# Search over strain along [010] under uniaxial stress for a target uniaxial stress of NiRuSiGe (P2_1)

The task was to determine at which strain along [010] under uniaxial stress NiRuSiGe (P2_1) has a uniaxial stress of 0.9 GPa to within 0.2 GPa. I answered it with PET-OMat-S runs in UPET 0.3.1. Only the settings -1, -0.5, +0.5 and +1 % are open to me for calculations.

The first run, at +1 %, gave 1.5 GPa. So far the result is too high. It is known that more stretching needs more tensile stress. On that basis I continued with +0.5 %, which gave 0.8 GPa. The result lies within the tolerance of the target, so no further runs are needed.